### Searching crystals of four elements for a given effective electron mass

The question addressed here is which of 13 crystals of four elements reaches an effective electron mass of 0.175 mₑ, allowing a deviation of 0.030 mₑ. Candidates were calculated singly with PBE in GPAW.

The following table lists the band gap of each candidate, taken from earlier calculations.

| candidate | structure | band gap (eV) |
|---|---|---|
| Zn2CdSe2S | I-4m2 | 1.00 |
| TaAg3Te2S2 | Cmm2 | 1.36 |
| Cs2PtI3Cl3 | R3m | 1.15 |
| LaTiBiO6 | P312 | 1.76 |
| Sr3HfTi2O9 | P-3m1 | 2.23 |
| ScAl2BN4 | P3m1 | 2.36 |
| SrTaSbO6 | F-43m | 2.79 |
| PbBIF4 | F-43m | 2.52 |
| Ge3SnSe2S2 | Imm2 | 0.47 |
| AlGaIn2Se6 | Cm | 0.50 |
| AlInCu2S4 | P-3m1 | 1.19 |
| Mg2TaAlO6 | P4/mmm | 1.73 |
| CaSn2PbO6 | Amm2 | 1.59 |

The selection is guided by earlier results for crystals of four elements: in these, a larger band gap mostly goes with a larger effective electron mass.

Starting with TaAg3Te2S2, the result is 1.020 mₑ. As the result exceeds the target, the search moves to a smaller band gap. The next candidate, Ge3SnSe2S2 (0.47 eV), yields 0.182 mₑ. The result falls within the tolerance, so this crystal is the one that was looked for, and the search ends after two runs.